Among 14 films with (100) faces, which one reaches a work function of 4.237 eV within 0.040 eV? The work function is calculated for a single candidate at a time, using PBEsol in GPAW. Earlier calculations provide the mean nearest-neighbour distance of every candidate. We collect them in the following table.

| candidate | crystal structure | film | mean nearest-neighbour distance (Å) |
|---|---|---|---|
| Zr5Ga9Cd6(100) | – | 10 Å, Cd at the surface | 2.7954 |
| KGa2In2(100) | I4/mmm | 4.6 Å | 2.8132 |
| TaNbP2(100) | Imm2 | 8.3 Å | 2.4606 |
| V2SeS(100) | Pmmn | 4.8 Å | 2.2807 |
| ZrCuSiP(100) | P4/nmm | 7.1 Å | 2.4179 |
| V5Se2O8(100) | – | 11 Å, Se at the surface | 1.9178 |
| CuSnO2(100) | P4/nmm | 7.7 Å | 2.0142 |
| PtGe(100) | Pnma | 8.6 Å | 2.4756 |
| NbWO4(100) | P-42_1m | 4.9 Å | 1.9135 |
| Mn2SiGe(100) | P2_1 | 4.6 Å | 2.3812 |
| TiSi(100) | Cmmm | 7.2 Å | 2.6211 |
| NbSiAs(100) | P4/nmm | 5.2 Å | 2.5680 |
| NiPd2RuGe2(100) | P4/nmm | 3.6 Å | 2.4483 |
| MoAs2(100) | C2/m | 11.9 Å | 2.5428 |

To choose the next candidate, we rely on a trend seen in earlier results for films with (100) faces: a larger mean nearest-neighbour distance mostly comes with a smaller work function.

We start with ZrCuSiP(100), which gives 4.737 eV.

The result is above the target, so we pick a crystal with a larger mean nearest-neighbour distance. Zr5Ga9Cd6(100), at 2.7954 Å, gives 4.212 eV.

At 4.212 eV, the value for Zr5Ga9Cd6(100) meets the target of 4.237 eV, and we stop after two runs.